Screening crystals of the Cu3Au type for a target bulk modulus

Among 8 crystals of the Cu3Au type, one with a bulk modulus of 236.91 GPa, within 4.00 GPa, was sought. Candidates were calculated one after another with AM05, using VASP 6.6.1.

Earlier calculations had given the formation energy for each candidate, listed in the table below.

```
candidate  formation energy (eV/atom)
GaIr3                          −0.037
MnPt3                          −0.304
MnNi3                          −0.085
ZrNi3                          −0.447
Co3Pt                          −0.043
YNi3                           −0.204
CoPt3                          −0.056
InIr3                           0.154
```

Earlier results for crystals of the Cu3Au type showed that those with a higher formation energy mostly had a higher bulk modulus, and this guided the choice of candidates.

The calculation for GaIr3, the starting candidate, gave 310.35 GPa. Since the value exceeded the target, the next candidate was YNi3, with a lower formation energy of −0.204 eV/atom. Its result was 133.23 GPa. From the last two results, a straight line gave a formation energy of about −0.106 eV/atom for the target. MnNi3, at −0.085 eV/atom, was the nearest remaining crystal and gave 201.31 GPa. Taking a linear estimate through the two latest results, the target corresponded to a formation energy of about −0.023 eV/atom. Co3Pt came nearest with −0.043 eV/atom and gave 236.64 GPa. With this result the crystal sought was found, and no further candidates were calculated.